## Searching crystals of space group R-3c for a set bulk modulus

Which of 14 crystals of space group R-3c had a bulk modulus of 25 GPa, within 5 GPa? We calculated one candidate after another with SevenNet-0 in SevenNet 0.13.0.

Values of mean nearest-neighbour distance for all candidates were already available from earlier calculations:

| candidate | mean nearest-neighbour distance (Å) |
|---|---|
| CuBiO3 | 1.9534 |
| LiTaO3 | 2.0001 |
| LiNbO3 | 2.0059 |
| Ca4HfO6 | 2.1871 |
| Rb3CuO2 | 2.3649 |
| NiAu2Sn3 | 2.7302 |
| Ni2O3 | 1.9695 |
| Ni3B | 1.9203 |
| AlInO3 | 1.9668 |
| TiZnO3 | 1.9598 |
| Y2O3 | 2.2534 |
| Tl2O3 | 2.2476 |
| CuIrO3 | 1.9184 |
| Ga2O3 | 1.9510 |

For crystals of space group R-3c, a larger mean nearest-neighbour distance had mostly come with a lower bulk modulus in earlier results, so the search followed that trend.

1. For the first candidate, LiTaO3, the bulk modulus came out as 138 GPa.
2. The result was above the target, so Rb3CuO2 came next, at a larger mean nearest-neighbour distance of 2.3649 Å. It gave 23 GPa.

That matched the target of 25 GPa, so the search stopped after two runs.